# Which of the crystals that contain carbon has the mean nearest-neighbour distance we want?

Which of these 10 crystals that contain carbon has a mean nearest-neighbour distance of 1.8118 Å, within 0.0300 Å? We calculate the mean nearest-neighbour distance for one candidate at a time, using PET-OMat-S in UPET. The table below lists the mean atomic mass of each candidate, which we already know.

```
candidate,structure,mean atomic mass (u)
TaNb2C3,C2/m,67.1
MgCN2,I-42d,16.1
NbMnC,I-4m2,53.3
HgCN2,R-3m,60.2
VAlC2,P3m1,25.5
MgMnC2O6,R-3,19.9
Li3NiC4,Immm,15.9
ZrHf2B2C,P3m1,80.3
TiIn3C3,P6_3/mmc,61.2
CrMoSe2C2,P2/m,55.0
```

To choose well, we use what earlier results show for crystals that contain carbon, namely that a higher mean atomic mass mostly comes with a larger mean nearest-neighbour distance.

The first candidate is TaNb2C3, which gives 2.2348 Å.

We are above the target, which points to a lower mean atomic mass. The next candidate is NbMnC, with a mean atomic mass of 53.3 u, and it gives 2.0301 Å.

Since the result is too high, the next candidate should have a lower mean atomic mass. We take MgMnC2O6 (19.9 u) and get 1.4743 Å.

The value is below the target. We move to a higher mean atomic mass and pick VAlC2, with 25.5 u, which gives 1.9747 Å.

Here the search comes to an end without a hit. To see why, look at the range: based on what we have computed and the rule behind the search, the mean atomic mass should sit between 19.9 u and 25.5 u. Every candidate still left lies outside it. Of the crystals we did compute, VAlC2 came closest, with 1.9747 Å.